The task is to find, among 8 point defects in crystals that contain potassium, a crystal whose gap between filled and empty levels is 1.3 eV within 0.1 eV. Calculations with PBE in the unnamed plane-wave code treat one candidate after another. Previous calculations supply the following values of change in volume per atom:

```
candidate    crystal structure                      defect  change in volume (%)
KCaCO3F                  P-6m2  Na-doped, cell of 28 atoms                -2.359
KCrP2S7                     C2                    4.76% As                 0.619
CsKPtBr3Cl3                R3m  Na-doped, cell of 36 atoms                 0.163
K2PdBr4                 P4/mmm  Cl-doped, cell of 28 atoms                -0.861
KCl                  rock salt  Se-doped, cell of 32 atoms                 1.480
KNbO3                     P4mm   N-doped, cell of 40 atoms                 0.101
KSn2Cl5                 I4/mcm                      25% In                 0.470
K2Al2Sb2O7               P-3m1  Pb-doped, cell of 26 atoms                 1.631
```

For point defects in crystals that contain potassium, previous calculations show a trend: as the change in volume per atom rises, the gap between filled and empty levels mostly falls. A larger change in volume per atom therefore suggests a smaller gap between filled and empty levels.

First comes KSn2Cl5 with 25% In, whose gap between filled and empty levels is 0.3 eV. Too low. The next candidate should have a smaller change in volume per atom, so we take N-doped KNbO3 (0.101 %). Its result is 0.0 eV. Contrary to the expectation from its change in volume per atom, N-doped KNbO3 is further from the target. We continue with this in mind. Since the value falls short of the target, Cl-doped K2PdBr4 follows, with a smaller change in volume per atom of -0.861 %. It yields 1.2 eV. That settles the search: this crystal is the one wanted.